### A target maximum atomic spin moment among crystals of space group R-3m that contain platinum

For 11 crystals of space group R-3m that contain platinum, PBE calculations in FLEUR MaX-R8.1 determine the maximum atomic spin moment one crystal at a time until one matches 2.682 μB within 0.100 μB. We take the crystal structures from relaxations carried out with PBEsol. Each candidate already has a density of states near the Fermi level from earlier calculations. The table collects these values.

```
candidate   DOS within 0.2 eV of the Fermi level (states/eV per atom)
MnNi2Pt                                                         1.410
CoPt                                                            1.009
MnGa2Pt4Re                                                      0.668
Fe3Ni4Pt                                                        0.997
CoNi2Pt                                                         1.191
Co2Ni2Pt                                                        1.197
FePt                                                            0.746
MnAl2CoPt4                                                      0.793
Ni2PdPt                                                         1.446
Ni3Pt                                                           1.542
FeNi2Pt                                                         1.031
```

This trend holds for crystals of space group R-3m that contain platinum in earlier results: as the density of states near the Fermi level gets higher, the maximum atomic spin moment mostly gets smaller. It guides which candidate comes next.

1. The first candidate is Ni3Pt, with a maximum atomic spin moment of 0.733 μB.
2. That is too low, so the next candidate has a lower density of states near the Fermi level: Fe3Ni4Pt, at 0.997 states/eV per atom. It gives 2.620 μB.

With this result inside the tolerance, the search is complete.